Objective: identify which of 10 crystals that contain lithium has a minimum direct gap of 2.110 eV, within 0.080 eV. The minimum direct gap is calculated for one candidate at a time with PBEsol in VASP 6.6.1. The candidates and their formation energy, as obtained in earlier calculations:

| candidate | structure | formation energy (eV/atom) |
|---|---|---|
| CaLi2ZrS4 | Pc | -1.6359 |
| CaLi2PbO4 | I-42m | -1.8794 |
| LiNbO3 | Pnma | -2.6498 |
| Li5AsO | F-43m | -0.8503 |
| KLiZnTe2 | I-4m2 | -0.8234 |
| LiHf2GaO6 | Pmm2 | -2.5671 |
| Li3VO4 | I-42m | -2.4166 |
| Li2Nb2S3O3 | R3 | -1.6806 |
| CsLiSe | P4/nmm | -1.2107 |
| Li2TeH2O | Pm | -0.9522 |

Earlier results for crystals that contain lithium show that those with a higher formation energy mostly have a smaller minimum direct gap. This guides the choice of candidates. For Li5AsO, the first crystal calculated, the minimum direct gap comes out as 0.478 eV. To raise the result, CaLi2PbO4 is chosen, whose formation energy is lower (-1.8794 eV/atom). Its value is 1.687 eV. Joining the last two results by a straight line gives a formation energy of about -2.2395 eV/atom for the target. The closest candidate left is Li3VO4, at -2.4166 eV/atom, which yields 4.089 eV. The search ends here without a candidate. According to the rule that guided it and the values computed so far, the wanted crystal would have a formation energy from -2.4166 eV/atom to -1.8794 eV/atom, and none of the candidates not yet computed lies in that interval. Of the crystals computed, CaLi2PbO4 came closest, at 1.687 eV.